For TaSi2 (P6_222), the thickness of a film with (0001) faces is varied until the calculated mean nearest-neighbour distance equals 2.5761 Å within 0.0005 Å. All runs use PBEsol in Quantum ESPRESSO 7.5. Only the following settings can be evaluated: 6.6, 8.7, 10.9 and 13.1 Å.

An initial run is made at 13.1 Å and gives 2.5721 Å. The first run, at the extreme setting, fell short of the target. The search is thus confined to one side, and the next run, at 8.7 Å, gives 2.5762 Å. This satisfies the tolerance, and the search is concluded.